**Matching a wanted electron affinity among sheets that contain selenium**

There are 8 sheets that contain selenium to choose from. We want one with an electron affinity of 4.87 eV, give or take 0.05 eV. Each candidate is calculated in turn with LDA in GPAW 26.7.0. The structures themselves were not relaxed here. That was done before, with r2SCAN+rVV10.

Earlier calculations give the band gap of each candidate. The table lists them.

| candidate | form | band gap (eV) |
|---|---|---|
| SnSe | 2 layers | 0.843 |
| Sn2TeSe | single layer | 0.942 |
| Ge2TeSe | 2 layers | 0.891 |
| GeSnSeS | 2 layers | 0.867 |
| Sb4Te3Se3 | 2 layers | 0.226 |
| Ge2Bi2Se5 | single layer | 0.595 |
| Ge2Sb2Se5 | single layer | 0.516 |
| PtSnSe4 | 2 layers | 0.818 |

Among sheets that contain selenium, a larger band gap mostly goes with a smaller electron affinity, according to earlier results. The search uses this to pick the next candidate.

The search begins with GeSnSeS. The calculation gives 4.19 eV. The result is below the target. We turn to a crystal with a smaller band gap: Ge2Bi2Se5, at 0.595 eV. Its result is 5.10 eV. To bring the value down, we need a larger band gap. PtSnSe4 has 0.818 eV and gives 4.87 eV. That matches the target of 4.87 eV. The search ends here, after three runs.